## Finding the right strain along [010] under uniaxial stress for a target volume per atom of LiNb2O5 (Cmmm)

Using optB88-vdW in SIESTA 5.4.2, we search for the strain along [010] under uniaxial stress that gives LiNb2O5 (Cmmm) a volume per atom of 12.55 Å³, within a tolerance of 0.01 Å³. Keep in mind that the runs are limited to 0, +0.75, +1.5 and +2.25 %.

Starting at 0 %, we obtain 12.35 Å³. So far the result is too low. We know that stretching a crystal usually gives it more volume. That points us to +1.5 %, and this run gives 12.49 Å³. Drawing a straight line through the last two results, we expect the target at about +2.14 %. At +2.25 %, the nearest setting we can use, the result is 12.56 Å³. This lands close enough to 12.55 Å³, and we stop.